Screening of crystals that contain chlorine for a target band gap

This search looked for a crystal among 9 crystals that contain chlorine with a band gap of 0.455 eV, within 0.090 eV. The band gap was computed one candidate at a time, with optB88-vdW in CP2K.

The following table gives the formation energy of the candidates, which had been calculated earlier.

```
candidate          formation energy (eV/atom)
LiAgCl2 (R3m)                           −1.33
KNbCl6 (P2_1)                           −1.76
LiAgTcCl6 (R3)                          −1.09
KNbCl6 (I-4m2)                          −1.75
Cs3BrCl2 (P-3m1)                        −2.23
TaWAs2Cl2 (P-6m2)                       −0.13
CsSnICl2 (P4/mmm)                       −1.52
HfTiBrN2Cl (Pm)                         −1.95
Cs4As3Cl3 (Cm)                          −1.25
```

The choice was guided by earlier results for crystals that contain chlorine, in which a higher formation energy was mostly found together with a smaller band gap.

The first candidate was LiAgCl2, with a calculated band gap of 2.254 eV.

The value was too high. The next candidate therefore had a higher formation energy: LiAgTcCl6, with −1.09 eV/atom, which gave 0.000 eV.

A linear estimate from the last two results placed the target at a formation energy of about −1.14 eV/atom. The nearest candidate left was Cs4As3Cl3 (−1.25 eV/atom), which gave 0.414 eV.

This crystal was therefore the one sought, found after three runs.